At which pressure does the density of Co3NiRuSi10 (Cm) reach 5.48 g/cm³, within 0.02 g/cm³? This was determined by PBEsol calculations in the unnamed code. Results can be obtained at 0, 4, 8 and 12 GPa, but not at intermediate or further settings.

The search begins at 12 GPa, where the result is 5.56 g/cm³.

So far the value is too high. It is known that pressure raises the density. The search therefore continues with 4 GPa, and the result is 5.36 g/cm³.

The last two runs, joined by a straight line, point to approximately 8.8 GPa. At 8 GPa, the closest available setting, the value is 5.47 g/cm³.

The tolerance is satisfied with this run, which concludes the search after three runs.